Calculations with PBEsol in VASP, done one candidate at a time, are used to find which of 11 crystals that contain aluminium has a maximum zone-centre phonon frequency without LO shift of 294.58 cm⁻¹ within 20.00 cm⁻¹. From earlier calculations, the bulk modulus of every candidate is already known:

\begin{tabular}{lrr}
\hline
candidate & structure & bulk modulus (GPa) \\
\hline
YAl2InN4 & C2/m & 202.82 \\
TaAlFe2 & Heusler & 240.33 \\
Ti2AlCuO6 & R3 & 209.59 \\
Al2CdTe4 & P-42m & 33.40 \\
LaAlSe3 & cubic perovskite & 74.24 \\
AlGaIn2N4 & P-42m & 162.37 \\
NaAlCd2Te4 & I-42m & 33.57 \\
AlGa2As3 & I-4m2 & 70.33 \\
AlGaB2N4 & Cm & 260.00 \\
AlGa4As4P & Imm2 & 73.02 \\
Al3Rh & Cu3Au type & 147.55 \\
\hline
\end{tabular}

In earlier results for crystals that contain aluminium, crystals whose bulk modulus is higher mostly had a higher maximum zone-centre phonon frequency without LO shift. The search follows this rule within the family.

Starting with LaAlSe3 gives 321.49 cm⁻¹. Too high a value calls for a lower bulk modulus. The candidate AlGa2As3, with 70.33 GPa, is calculated next and gives 372.55 cm⁻¹. The rule of thumb fails for AlGa2As3, whose result moved away from the target. The search continues with this in mind, as bulk modulus is not all that matters. Since the result exceeds the target, NaAlCd2Te4 follows, its bulk modulus being lower at 33.57 GPa. The result is 306.67 cm⁻¹. The search ends here, since this crystal meets the target of 294.58 cm⁻¹.